The task was to find the share of Al replaced by Ti that brought the lattice parameter a of AlRu (CsCl type) to 4.26 Å, within 0.01 Å. Each run was a PBEsol calculation done in VASP. We could only run calculations at 0, 33.3, 66.7 and 100 %, so we limited the search to these settings.

The first run, at 100 %, gave 4.30 Å. We had started at one end of the range, and the result there was already too high. Because no setting lay further out on that side, the search could only continue in the other direction. The next run used 33.3 % and returned 4.26 Å. That result fell within the tolerance of the target, and we ended the search after two runs.